The aim is to find the strain along [001] under uniaxial stress at which the density of AgAuPb3 (C2) comes to 12.22 g/cm³, within 0.01 g/cm³. Calculations with PBEsol in the unnamed plane-wave code are used for this. Only the settings -4.5, -3, -1.5 and 0 % are available for runs.

A first run is made at 0 %. It gives 12.27 g/cm³. The first value, obtained at the extreme setting, exceeds the target. Only one side is left open, and the next run, with -3 %, gives 12.22 g/cm³. This value meets the tolerance, and no further runs are needed.